Goal: find the biaxial strain in the (100) plane that gives Al3B5N8 (C2) a minimum direct gap of 3.02 eV, to within 0.01 eV. Method: rev-vdW-DF2 in VASP. The setting is limited to a fixed set. It can take -1.5, 0, +1.5 and +3 %, and nothing in between.

We start at 0 %. The result is 2.99 eV.

That is below the target. A single run cannot tell the direction, so we also try +1.5 %. It gives 2.95 eV.

The linear estimate from the last two runs is about -1.1 %. We take -1.5 %, the closest available setting. The result is 3.06 eV.

No setting meets the target. -1.5 % and 0 % are neighbours, and 3.02 eV lies between their results. Neither result is within the tolerance. The closest is 0 %, with 2.99 eV. A straight line between the two results reaches 3.02 eV at about -0.6 %.